Finding the share of Pb replaced by Ag at which Pb (fcc) reaches a wanted bulk modulus

Using VASP with PBEsol, we search for the share of Pb replaced by Ag at which the bulk modulus of Pb (fcc) equals 57.27 GPa, allowing 3.00 GPa. Runs can be performed at 0, 25, 50, 75 and 100 %, but not at any intermediate setting.

The first calculation, at 50 %, yields 66.72 GPa. Too high so far. To see which way to move, we add a run at 100 %, giving 117.79 GPa. Wrong direction. A run at 25 %, on the opposite side, gives 55.34 GPa. The result falls within the tolerance, and no further runs are needed. By interpolation, the setting for exactly 57.27 GPa is close to 29.2 %.

For reference, all of these runs are collected below in the order they were carried out.

```
share replaced (%)  bulk modulus (GPa)
50                               66.72
100                             117.79
25                               55.34
```